Which of 12 films that contain lanthanum has an ionisation energy of 4.183 eV within 0.100 eV? Candidates are calculated one after the other with r2SCAN in VASP.

Values of band gap for each candidate, from earlier calculations, are listed below.

| candidate | crystal structure | film | band gap (eV) |
|---|---|---|---|
| La2SbTe3(100) | P4/nmm | 8.8 Å | 0.4 |
| LaBC(100) | I4mm | 9.9 Å | 0.7 |
| LaY3O6(11-20) | P3m1 | 7.4 Å | 3.3 |
| LaCO(010) | C2/m | 5.9 Å | 3.1 |
| La3SiI5(010) | P-1 | 8.7 Å | 0.7 |
| LaClO(100) | P4/nmm | 12.4 Å | 4.6 |
| LaVO4(110) | I4_1/amd | 7.9 Å | 3.3 |
| LaTaO4(010) | P2/c | 11.3 Å | 4.4 |
| LaCuSeO(100) | P4/nmm | 4.0 Å | 1.4 |
| LaSO(110) | Cmce | 5.4 Å | 2.5 |
| LaTi2TaO8(100) | I-4m2 | 10.6 Å | 3.1 |
| LaAsTe(010) | Pnma | 8.3 Å | 0.9 |

For films that contain lanthanum, earlier results indicate that a larger band gap mostly goes with a higher ionisation energy. The next candidate is chosen on this basis.

The first candidate is LaBC(100). Its ionisation energy comes out as 2.402 eV.

Since the value is below the target, LaSO(110) is chosen next for its larger band gap of 2.5 eV. It yields 4.172 eV.

The crystal therefore matches the target, and no further candidates are needed.